The biaxial strain in the (100) plane at which the mean nearest-neighbour distance of ZnCoSiO4 (Imma) reaches 1.840 Å, within 0.001 Å, is determined from PBEsol calculations performed with VASP 6.6.1. Runs could be performed at -2, -1, 0, +1 and +2 % only.

A value of 1.851 Å results from the initial calculation at 0 %. The current value was too high. Given that stretching a crystal usually moves its atoms apart, a run at −1 % was carried out, and 1.845 Å was found. Linear estimation based on the last two runs gives a setting of about −1.8 %. The run at −2 %, the closest available, results in 1.840 Å. The result falls within the tolerance, and the search was terminated at this point.

A complete list of the runs, in order of execution, is provided in the following table.

| strain (%) | mean nearest-neighbour distance (Å) |
|---|---|
| 0 | 1.851 |
| −1 | 1.845 |
| −2 | 1.840 |